# Searching crystals that contain sulfur for a chosen band gap

Which of 12 crystals that contain sulfur has a band gap of 4.9 eV, within 0.1 eV? We calculated the band gap one candidate at a time with r2SCAN in GPAW.

For each candidate the formation energy is already known from earlier calculations:

| candidate | structure | formation energy (eV/atom) |
|---|---|---|
| Ta3WS8 | Cmmm | −0.93 |
| Li3PS4 | I-42m | −1.08 |
| BeS | zinc blende | −1.24 |
| In2CdSe2S2 | C2 | −0.76 |
| Cd4TeSeS2 | Cm | −0.71 |
| SrSO3 | P2_1/m | −2.34 |
| SnS | P4_2/mmc | −0.15 |
| Zr2CS | P6_3/mmc | −1.61 |
| Sn6Te2Se3S | C2/m | −0.33 |
| AlGaCu2Se2S2 | C2 | −0.75 |
| Pd4Se5S3 | R3 | −0.27 |
| GaInTeS2 | Imm2 | −0.69 |

In earlier results for crystals that contain sulfur, the band gap was mostly smaller where the formation energy was higher. The search uses this as a guide. A first calculation for SnS yields a band gap of 0.0 eV. This is too low, so we turned to a crystal with a lower formation energy: SrSO3, whose formation energy is −2.34 eV/atom, gives 4.9 eV. The result falls within the tolerance, so this is the crystal the search was looking for.